I ask at which biaxial strain in the (001) plane the Young's modulus of BaSe (rock salt) reaches 59.41 GPa, within 0.40 GPa, and answer this with PBEsol calculations in Quantum ESPRESSO. I could only run calculations at -2, -1, 0, +1 and +2 %, so the answer is restricted to these settings.

A first calculation at +2 % results in 53.23 GPa.
My first result, obtained at one limit of the settings, was below the target. With only one direction left to explore, I ran +1 % next and obtained 55.45 GPa.
A straight line through the last two runs reaches the target at about -0.8 %. The nearest available setting is -1 %, which gives 59.63 GPa.
This is close enough to 59.41 GPa to meet the tolerance, and I stopped there.

The runs are summarized below in the order in which they were made.

\begin{tabular}{lr}
\hline
strain (\%) & Young's modulus (GPa) \\
\hline
2 & 53.23 \\
1 & 55.45 \\
-1 & 59.63 \\
\hline
\end{tabular}